## Finding a crystal with a target longitudinal speed of sound among crystals that contain nitrogen

The task is to find which of 10 crystals that contain nitrogen has a longitudinal speed of sound of 8.301 km/s, within 0.400 km/s. The longitudinal speed of sound is calculated for one candidate at a time with GFN1-xTB in tblite. Each candidate's mean atomic mass is known in advance. The values are:

```
candidate     structure  mean atomic mass (u)
B6PN5                Cm                    14
Hf2Ti5N7           Immm                    50
GaB4N5              R3m                    18
ScAlGa2In4N8         C2                    49
B4PN3                Cm                    15
B2PN             Pmn2_1                    17
B6AsN5               Cm                    17
GaB3P2N2             Cm                    24
ScGa5N6              Cm                    40
AlGa4As4N         I-4m2                    62
```

In earlier results for crystals that contain nitrogen, the longitudinal speed of sound has mostly been lower where the mean atomic mass is higher, so the mean atomic mass serves as a guide for picking candidates.

We start with AlGa4As4N, which gives 4.601 km/s. Since the value is too low, we pick ScAlGa2In4N8, whose mean atomic mass is lower at 49 u. The calculation gives 4.667 km/s. The target lies above this result, so the search continues with ScGa5N6, which has a lower mean atomic mass of 40 u. It yields 5.404 km/s. Too low, so we choose a lower mean atomic mass. The next candidate is GaB3P2N2 (24 u), which gives 8.435 km/s. That settles it after four runs: this crystal is the one we were looking for.